The question was which biaxial strain in the (001) plane brings the volume per atom of ZrTi3Si3Ge (Pm) to 16.441 Å³, give or take 0.030 Å³. I answered it with PET-OMat-S runs in UPET. We can only run it at 0, +1.2, +2.4 and +3.6 %.

At 0 %, the result was 16.016 Å³.

The value so far is too low. We know that stretching a crystal usually gives it more volume. So I tried +1.2 % next. It gives 16.230 Å³.

A straight line through the last two runs reaches the target at about +2.4 %. The nearest available setting is +2.4 %. It gave 16.455 Å³.

This lies within the tolerance of the target. The search took three runs.